Goal: among 12 crystals that contain magnesium, one with an elastic constant C11 of 83.9 GPa, within 9.0 GPa. The elastic constant C11 is calculated per candidate with MACE-MPA-0 in MACE 0.3.16. The following table gives the volume per atom of the candidates, taken from earlier calculations.

```
candidate    structure  volume per atom (Å³)
MgRh4O8            R3m                 12.33
Mg3ZnSi2O8        R-3m                  9.86
MgZn2CdTe4       P-4m2                 32.68
Mg6TeSe4S         P3m1                 27.60
Mg4SiSnO8         P3m1                 11.75
Mg2SeS            P3m1                 25.16
MgHgPb2As4         I-4                 30.44
Mg2TiSnO6           R3                 11.21
Mg2HgTe2Se       I-4m2                 32.92
MgCdSi2P4          I-4                 21.55
MgScGa3CdO8        R3m                 11.75
Mg2HgS3         P6_3mc                 24.54
```

Among crystals that contain magnesium, a larger volume per atom has mostly gone with a lower elastic constant C11 in earlier results. The search uses this to choose candidates.

For MgScGa3CdO8, the first candidate, the calculation gives 244.8 GPa.

This is too high, so the next candidate has a larger volume per atom: Mg2SeS, with 25.16 Å³. It gives 74.8 GPa.

The last two results, joined by a straight line, point to a volume per atom near 24.44 Å³. Running Mg2HgS3, whose volume per atom of 24.54 Å³ is the nearest among those left, gives 78.5 GPa.

The search ends with this crystal, which meets the target after three runs.